Thickness of a film with (110) faces needed for a chosen electron affinity in InP (zinc blende)

The electron affinity of InP (zinc blende) should come to 3.881 eV, give or take 0.003 eV. We vary the thickness of a film with (110) faces and compute the electron affinity with HSE06@PBE in GPAW. All crystal structures had been relaxed with PBEsol before these calculations. Calculations exist for 4.2, 10.4, 16.6 and 22.8 Å and for no other settings.

At 16.6 Å, the first run gives 3.890 eV. The value is too high, but the direction is not yet known. A second run at 4.2 Å gives 3.406 eV. Between 4.2 Å and 16.6 Å the value crosses the target. The next run, at 10.4 Å, gives 3.882 eV. That is close enough to 3.881 eV. The search stops after three runs.